# Search over strain along [100] under uniaxial stress for a prescribed band gap of YAlGa2N4 (Pm)

The question is at which strain along [100] under uniaxial stress the band gap of YAlGa2N4 (Pm) equals 2.50 eV, to within 0.01 eV. It is answered by HSE06@PBE calculations carried out in GPAW. Atomic positions and cell parameters were taken from a preceding PBEsol relaxation. Runs are available only at the following settings: -1.6, -0.8, 0, +0.8 and +1.6 %.

First run: setting +0.8 %, result 2.57 eV. The value is too high, and the direction of change is not yet known. A second run at +1.6 % gives 2.61 eV. The last two results, joined by a straight line, put the target near −0.60 %. The run is made at −0.8 %, the closest available setting, and gives 2.50 eV. The search is terminated: the tolerance is satisfied after three runs.